**Target ionisation energy for Ga4SbAs2P (Cm): search over thickness of a film with (010) faces**

Goal: an ionisation energy of 4.98 eV for Ga4SbAs2P (Cm), within 0.02 eV, by varying the thickness of a film with (010) faces. All runs use PBE in VASP. Each run must use one of the following settings: 4.1, 6.2, 8.2 and 10.3 Å.

At 4.1 Å, the first calculation gives 5.19 eV. The value from the first run, made at an end of the range, is too high. The settings left all lie on one side. The next run uses 6.2 Å and yields 4.98 eV. The tolerance is met, which completes the search after two runs.